The task is to determine at which strain along [110] under uniaxial stress the density of CaC2 (I4/mmm) comes to 2.287 g/cm³ within 0.005 g/cm³. Each run is a PBEsol+D3 calculation in SIESTA 5.4.2. We are restricted to the settings -3, -1.5, 0, +1.5 and +3 %, and no other runs can be performed.

The first run, at 0 %, gives 2.311 g/cm³. So far the value is too high. Since stretching a crystal usually lowers its density, the next setting should lie on the side that corrects this, and we therefore try +3 %, which gives 2.260 g/cm³. Drawing a straight line through the last two results, we expect the target near +1.4 %. We therefore run at +1.5 %, the closest setting available, and obtain 2.285 g/cm³. This falls within the tolerance, and with it the search ends after three runs in all.